# Search for a target density among crystals that contain silicon

Among 15 crystals that contain silicon, we seek one with a density of 5.39 g/cm³ within 0.30 g/cm³. The density is calculated for one candidate at a time with PBEsol in GPAW 26.7.0.

The table below lists the previously known mean atomic mass of each candidate.

| candidate | structure | mean atomic mass (u) |
|---|---|---|
| Ca3SiO | Pm-3m | 33 |
| ZrTi2TaSi4 | Pmmm | 60 |
| LiInSi | half-Heusler | 50 |
| AuSi2N3 | Cmc2_1 | 49 |
| Hf3SiSe8 | C2/m | 100 |
| SiSn3 | P-6m2 | 96 |
| Hf2NiPtSi2 | P2_1/m | 111 |
| TaNbSi4 | P2 | 64 |
| CoNi2Si2Ge | Pm | 51 |
| W3MoSi6Ge2 | Pm | 80 |
| WSiGe | Cmcm | 95 |
| NiSi2 | CdI2 type | 38 |
| SiSe2 | P3_221 | 62 |
| NiPdPt2Si2Ge2 | Pm | 95 |
| La2CuPdSi4 | Amm2 | 70 |

As earlier results for crystals that contain silicon show, candidates whose mean atomic mass is higher usually have a density that is higher as well. The search is steered by this trend. For the first candidate, AuSi2N3, the calculation yields 7.31 g/cm³. This result is too high, so a crystal with a lower mean atomic mass is chosen next: Ca3SiO, with a mean atomic mass of 33 u. It gives 2.68 g/cm³. The linear estimate based on the preceding two results gives a mean atomic mass of roughly 42 u. We therefore calculate NiSi2 (38 u), the closest remaining candidate, and obtain 5.10 g/cm³. Its result meets the target of 5.39 g/cm³, so this is the crystal that was looked for.